The question is at which biaxial strain in the (0001) plane the minimum direct gap of WMo3Te7Se (P3m1) reaches 0.915 eV. A tolerance of 0.010 eV is allowed. Calculations with optB88-vdW in VASP 6.6.1 answer it. The geometry of each crystal was first relaxed with r2SCAN+rVV10. The available settings are -1.5, -0.75, 0, +0.75 and +1.5 %. No others can be used.

We start at 0 %. The result is 0.761 eV. The result falls short of the target. We need a second point to see the trend. At -1.5 %, the value is 0.911 eV. That lies within the tolerance. The search took two runs.